Calculations with r2SCAN in VASP 6.6.1 were run on one candidate at a time to find which of 15 crystals that contain cadmium had a density of 4.49 g/cm³, within 0.10 g/cm³.

The candidates and their known mean atomic mass were as follows.

```
candidate	structure	mean atomic mass (u)
Cd5HgTe3Se3	Cm	115.20
Cs2CdSeSO6	R3m	53.20
Cd6Te4SeS	C222	107.99
CdHClO	P6_3mc	41.22
Cd5PbSe3S3	Cm	91.86
CdHgSeS	R3m	106.01
CdGeO3	R-3	46.61
Cs2MgCdBr6	P-3m1	88.20
CdSe	NiAs type	95.69
CdPtTeSe	P4/mmm	128.52
Mg3CdTe2Se2	Pmmm	74.81
Cd2SnO4	spinel	58.22
CdPb3Te2Se2	R-3m	143.39
MgCd	P4/mmm	68.36
ZnCd2HgTe4	P3m1	125.15
```

In earlier results for crystals that contain cadmium, a higher density was mostly found where the mean atomic mass was higher. This trend guided the search.

Cd2SnO4 was calculated first and gave 6.91 g/cm³. The value was too high. The search moved to a lower mean atomic mass with CdHClO (41.22 u), which gave 4.52 g/cm³. The tolerance was met with this crystal, and the search ended.